Wanted is the strain along [0001] under uniaxial stress at which the volume per atom of SiC (R3m) comes to 10.609 Å³, give or take 0.010 Å³. The answer comes from calculations with non-SCC DFTB in DFTB+. Results can be obtained at -0.75, 0, +0.75 and +1.5 % only.

The search starts at -0.75 %. The result is 10.477 Å³. So far the value is too low. It is known that stretching a crystal usually gives it more volume. This points to 0 % as the next setting. The result is 10.541 Å³. A linear estimate from the last two runs puts the target at about +0.80 %. The closest setting on offer is +0.75 %. It gives 10.607 Å³. This is within the tolerance. The search ends.